At which strain along [1-100] under uniaxial stress does the volume per atom of Zn3In2S6 (P3m1) come to 21.39 Å³, within 0.01 Å³? This is determined with r2SCAN+D3(BJ) in VASP 6.6.1. The accessible settings are limited to 0, +0.75, +1.5 and +2.25 %.

A first run at +1.5 % gives 21.34 Å³.
The result is too low. It is known that stretching a crystal usually gives it more volume, which points to +2.25 %. The run at +2.25 % gives 21.39 Å³.
This is within tolerance of the target, and the search ends.